At what biaxial strain in the (10-10) plane is the maximum zone-centre phonon frequency without LO shift of ZnTe (wurtzite) 177.57 cm⁻¹, to within 0.90 cm⁻¹? We find out with PBEsol calculations in VASP. Runs are possible only at -2.4, -1.2, 0, +1.2 and +2.4 %.

We start at 0 % and get 183.78 cm⁻¹.

This exceeds the target, but one result cannot say which way to move. A second run at +2.4 % gives 177.43 cm⁻¹. The result is close enough to the target of 177.57 cm⁻¹. The search stops here.